At which biaxial strain in the (001) plane does the in-plane stress of Al2GaAs3 (I-4m2) reach 1.78 GPa, within 0.20 GPa? This section answers the question with MACE-MPA-0 calculations in MACE. Calculations are available only at -2, -1, +1 and +2 %.

The search starts at -2 %, where the result is -1.91 GPa.

It is known that more stretching needs more tensile stress. Given a result that is too low, the search continued with +1 %, which gave 0.91 GPa.

A straight line through the last two runs reaches the target at about +1.9 %. The nearest available setting is +2 %, which gives 1.74 GPa.

This meets the target 1.78 GPa within the tolerance, and no further run is needed.